### SiGe3 (P-4m2): biaxial strain in the (100) plane needed for a given mean nearest-neighbour distance

SiGe3 (P-4m2), mean nearest-neighbour distance. Want 2.421 Å, within 0.002 Å. Will scan biaxial strain in the (100) plane. PET-MAD-S 1.6 calculations in UPET 0.3.1. The available settings are -3, -2, -1 and 0 %. Nothing in between can be run.

Initial setting -2 %. Got 2.394 Å. The result is too low. From physics, stretching a crystal usually moves its atoms apart. So the search goes to 0 %. It gives 2.420 Å. Close enough to 2.421 Å. Search done after two runs.